The search covers 12 films with (010) faces that contain oxygen. The goal is a surface energy within 0.040 J/m² of 1.321 J/m², computed with LDA in VASP for one candidate after another. The mean nearest-neighbour distance of every candidate is known from earlier calculations and listed below.

| candidate | crystal structure | film | mean nearest-neighbour distance (Å) |
|---|---|---|---|
| VRuO4(010) | P2_1/c | 9.5 Å | 1.8466 |
| SiO2(010) | Cc | 4.3 Å | 1.6266 |
| NbAlO4(010) | Cmmm | 6.5 Å | 1.8684 |
| IrWO4(010) | Cmmm | 9.9 Å | 1.9484 |
| LaYSc2O6(010) | Cm | 5.1 Å | 2.0243 |
| Ta2O5(010) | Cmmm | 6.4 Å | 1.9167 |
| Nb2O5(010) | Pmmn | 19.3 Å | 1.8666 |
| Li2CuO2(010) | Immm | 7.2 Å | 1.8730 |
| MgZnO2(010) | Cmmm | 11.6 Å | 1.8981 |
| TiZnMoO6(010) | Cm | 3.7 Å | 1.7918 |
| Na2SO4(010) | Fddd | 4.8 Å | 1.7105 |
| TiO2(010) | Pbcn | 8.1 Å | 1.8294 |

Among films with (010) faces that contain oxygen, a larger mean nearest-neighbour distance has mostly gone with a higher surface energy in earlier results, and the search uses this.

1. The search starts with TiZnMoO6(010), which yields 0.684 J/m².
2. Since the value falls short of the target, we pick Li2CuO2(010), with a larger mean nearest-neighbour distance of 1.8730 Å. Its result is 0.773 J/m².
3. The result lies below the target. A crystal with a larger mean nearest-neighbour distance comes next, Ta2O5(010) (1.9167 Å), and gives 0.938 J/m².
4. By a linear estimate, the target corresponds to a mean nearest-neighbour distance of about 2.0181 Å. The next candidate is LaYSc2O6(010), nearest at 2.0243 Å, which gives 1.514 J/m².
5. Drawing a straight line through the last two points gives a mean nearest-neighbour distance of about 1.9882 Å for the target. IrWO4(010), with 1.9484 Å, is the nearest remaining candidate and gives 1.330 J/m².

With this result, the crystal fits the target of 1.321 J/m², and no further candidates are needed. The search took five runs.